At which strain along [1-100] under uniaxial stress does the uniaxial stress of In8As7P (R3) reach 0.5 GPa, to within 0.1 GPa? We answer this with PET-OMat-S+D3(BJ) calculations in UPET 0.3.1. Keep in mind that runs can be done only at -1.5, -0.75, +0.75 and +1.5 %.

We start at -1.5 % and obtain -1.0 GPa.

Because more stretching needs more tensile stress, a value that is too low calls for +0.75 % next. This run gives 0.5 GPa.

That meets the target: at +0.75 %, the result is 0.5 GPa, after two runs in all.